The goal is an ionisation energy of 5.121 eV, within 0.040 eV, and the candidates are 14 films that contain lead. Calculations with HSEsol in VASP 6.6.1 are done for one candidate at a time. The crystal structures had been relaxed with PBEsol before these calculations were run. The following table gives the band gap of the candidates, based on earlier calculations.

| candidate | crystal structure | film | band gap (eV) |
|---|---|---|---|
| Pb3SeS2(010) | Immm | 12.0 Å | 1.5 |
| Li2MgPb(0001) | P6_3/mmc | 4.3 Å | 0.7 |
| PbF2(001) | P2_12_12_1 | 8.0 Å | 5.7 |
| CdPbTeSe(11-20) | R3m | 4.3 Å | 2.2 |
| PbSe(110) | rock salt | 8.6 Å | 1.6 |
| PbTe(001) | rock salt | 16.1 Å | 1.1 |
| Pb4TeSe3(100) | C2/m | 21.4 Å | 0.9 |
| Pb2TeSe(010) | – | 8 Å, Se at the surface | 0.9 |
| Ca6Pb4S5F10(11-20) | – | 10 Å, Pb at the surface | 3.1 |
| Pb2SeS(110) | P4/mmm | 6.0 Å | 1.8 |
| SnPb2S3(010) | Immm | 8.8 Å | 1.0 |
| Cd3Ge5Pb2N10(11-20) | – | 8 Å, Pb at the surface | 1.4 |
| PbS(110) | rock salt | 8.3 Å | 1.9 |
| SnPbTeSe(11-20) | R3m | 6.6 Å | 0.6 |

Among films that contain lead, a larger band gap has mostly gone together with a higher ionisation energy in earlier results, and the search uses this to choose the next candidate.

1. The first candidate is PbF2(001), and its ionisation energy comes out at 7.431 eV.
2. Since the value is too high, the next choice is PbS(110), with a smaller band gap of 1.9 eV. The result is 5.104 eV.

This is the crystal the search was looking for.